This section describes a search over 12 crystals of three elements. The target is a mean nearest-neighbour distance of 2.019 Å, with a tolerance of 0.020 Å, and each mean nearest-neighbour distance is computed with CHGNet 0.3.0 in the chgnet package, one candidate at a time.

Each candidate's mean atomic mass is already available and is shown in the table.

| candidate | structure | mean atomic mass (u) |
|---|---|---|
| CrReO6 | P4/mmm | 41.8 |
| CuPdO2 | R-3m | 50.5 |
| Ti4AlN3 | P6_3/mmc | 32.6 |
| Si6SnC7 | R3m | 26.5 |
| Mn3Co3Sn2 | Amm2 | 72.4 |
| V2MoO8 | Cmm2 | 29.6 |
| ScTaO4 | P2_1 | 48.3 |
| Li3Ti8O16 | P-4m2 | 24.4 |
| Y2CuAu | Heusler | 109.6 |
| NiPtSi2 | Pmc2_1 | 77.5 |
| Ta2Cd2O7 | Fd-3m | 63.5 |
| AlFe2B2 | Cmmm | 32.1 |

Earlier results for crystals of three elements show that those with a higher mean atomic mass mostly also have a larger mean nearest-neighbour distance. We used this to guide the choice of candidates.

First we calculate Ti4AlN3 and obtain 2.181 Å. To bring the value down, we take Si6SnC7, which has a lower mean atomic mass (26.5 u). This gives 1.901 Å. A linear estimate from the last two results gives a mean atomic mass of about 29.1 u. The closest remaining candidate is V2MoO8, at 29.6 u. It gives 1.757 Å. With V2MoO8 the value went the wrong way, contrary to the rule of thumb. This shows that the mean atomic mass alone does not decide the result, and the search goes on. To bring the value up, we take AlFe2B2, which has a higher mean atomic mass (32.1 u). This gives 2.009 Å. This is the crystal we were looking for, so the search ends here.